Searching crystals that contain ruthenium for a chosen net spin moment per atom

Using PBE in Quantum ESPRESSO 7.5, we will calculate the net spin moment per atom of 8 crystals that contain ruthenium one by one until we find one at 0.75 μB, allowing a deviation of 0.02 μB. The structures used here were relaxed beforehand with a different method, PBEsol. From earlier calculations we already know the density of states near the Fermi level of each candidate. The table lists them.

| candidate | DOS within 0.2 eV of the Fermi level (states/eV per atom) |
|---|---|
| Sr2RuBiO6 (P4/mmm) | 0.32 |
| CoPtRu2Si4 (Pm) | 0.29 |
| Sr2NbRuO6 (P4/mmm) | 0.24 |
| HfRuPb2O6 (I4mm) | 0.29 |
| Co2Cu2Ru (I4/mmm) | 0.98 |
| Co2Rh2Ru (I4/mmm) | 1.14 |
| ScRuBi2O6 (P4/mmm) | 0.34 |
| Ba2TaRuO6 (Fm-3m) | 0.35 |

For crystals that contain ruthenium, earlier results show a common pattern: when the density of states near the Fermi level is higher, the net spin moment per atom is mostly larger as well. Let's use that to pick candidates. We begin with Sr2RuBiO6. Its calculated net spin moment per atom is 0.20 μB. This is too low, so a crystal with a higher density of states near the Fermi level is taken next: Co2Rh2Ru, with 1.14 states/eV per atom. It gives 0.75 μB. This is the crystal we were looking for, so the search is finished.